# Matching a target effective hole mass within crystals that contain magnesium

Which of these 9 crystals that contain magnesium has an effective hole mass of 0.83 mₑ, within 0.03 mₑ? I answered this with r2SCAN calculations in VASP 6.6.1, one candidate after another.

From earlier calculations I already have the band gap for every candidate, listed below.

\begin{tabular}{lrr}
\hline
candidate & structure & band gap (eV) \\
\hline
MgIn4CdSe8 & F-43m & 1.1 \\
Mg2SeS & Cm & 3.6 \\
Mg2Cd3Hg3Se8 & P222 & 0.8 \\
Mg3Zn3P4 & P-43m & 1.2 \\
Mg2ZnCd2Te5 & R3m & 1.6 \\
SrMgO2 & P4/mmm & 2.5 \\
Cs3Mg3Br7Cl2 & C2/m & 4.7 \\
MgZnO2 & P-4m2 & 2.5 \\
CaMg2Sb2 & P-3m1 & 1.2 \\
\hline
\end{tabular}

In earlier results for crystals that contain magnesium, the band gap and the effective hole mass mostly rise together, with a larger band gap usually meaning a larger effective hole mass. This guides my choice.

The first candidate is Mg2ZnCd2Te5, and its effective hole mass comes out as 0.32 mₑ. The result is too low. Next is Mg2SeS, whose band gap is larger at 3.6 eV, and it gives 0.78 mₑ. That is too low, so I take a crystal with a larger band gap: Cs3Mg3Br7Cl2, with 4.7 eV. It gives 1.34 mₑ. This entry ends the search. Judging by the computed values and the rule I followed, the target crystal would need a band gap from 3.6 eV to 4.7 eV. I could not find an untried candidate within those bounds. Of all results, Mg2SeS's 0.78 mₑ was the closest.